At which share of Cd replaced by Mg does the lattice parameter b of Cd4TeSeS2 (Pm) come to 4.2880 Å, within 0.0040 Å? Calculations with PBEsol in VASP 6.6.1 answer this. Runs are possible at 0, 12.5, 50, 87.5 and 100 % only.

The search begins at 100 %, which yields 4.2037 Å. The first result, from a setting at the end of the range, lies below the target. The remaining settings all lie on one side, and the search picks 87.5 % from them. This run returns 4.2137 Å. The last step moved the right way but not far enough, so the next run goes further, to 50 %. It gives 4.2478 Å. A straight line through the two latest results meets the target near 6 %. The closest available setting is 0 %, which gives 4.2872 Å. With this result inside the tolerance, the search concludes after four runs.